The aim was to find the biaxial strain in the (001) plane for which the mean nearest-neighbour distance of Co9S8 (Fm-3m) equals 2.154 Å to within 0.001 Å. To this end, MACE-MPA-0 calculations were run with MACE. The accessible settings are restricted to 0, +0.75, +1.5 and +2.25 %, and no runs are possible at any other value.

At 0 %, a value of 2.147 Å was obtained in the first run. So far the result is too low. It is known that stretching a crystal usually moves its atoms apart. Accordingly, +0.75 % is chosen as the next setting, and 2.150 Å is obtained.

The last two results, joined by a straight line, place the target at about +1.75 %. At +1.5 %, the nearest setting available, 2.154 Å was obtained. The target of 2.154 Å is thus met within the tolerance, and the search is ended after three runs.